This search looked for a crystal among 10 crystals of space group P-3m1 that contain tin whose transverse speed of sound came to 2.208 km/s within 0.030 km/s, calculating each candidate in turn with r2SCAN in the unnamed code.

The known values of mean atomic mass for the candidates were:

```
candidate  mean atomic mass (u)
PdPtSn2                  134.73
CuAgSn2                  102.21
NiPdSn2                  100.63
Sn3SeS2                   83.20
ZnNiSn2                   90.37
AgAuSn2                  135.56
AgPdSn2                  112.93
SiSn5                    103.61
NiAgSn2                  101.00
CuPdSn2                  101.85
```

Since earlier results for crystals of space group P-3m1 that contain tin had mostly paired a higher mean atomic mass with a lower transverse speed of sound, this relation was used to pick the next candidate.

The search started with NiAgSn2, for which the result was 2.094 km/s. A result that low called for a lower mean atomic mass. The next candidate, ZnNiSn2, with a mean atomic mass of 90.37 u, gave 2.244 km/s. A result that high called for a higher mean atomic mass. The next candidate, NiPdSn2, with a mean atomic mass of 100.63 u, gave 2.188 km/s. The result matched the target of 2.208 km/s within the tolerance, so this crystal was the one sought.